In-plane stress of MnFeNi3Pt3 (P-4m2) as a function of biaxial strain in the (001) plane

Calculations with MACE-MPA-0, carried out in MACE 0.3.16, are used to find the biaxial strain in the (001) plane that brings the in-plane stress of MnFeNi3Pt3 (P-4m2) to 3.807 GPa, within 0.900 GPa. Of all possible settings, only -3, -1.5, +1.5 and +3 % are covered by calculations.

Starting at -1.5 % yields -4.618 GPa.

It is known that more stretching needs more tensile stress. With the current value too low, the next run uses +3 % and yields 7.137 GPa.

The last two runs, joined by a straight line, point to roughly +1.7 %. +1.5 % is the closest setting available and yields 3.924 GPa.

That result meets the target of 3.807 GPa within the tolerance, so no further runs are needed.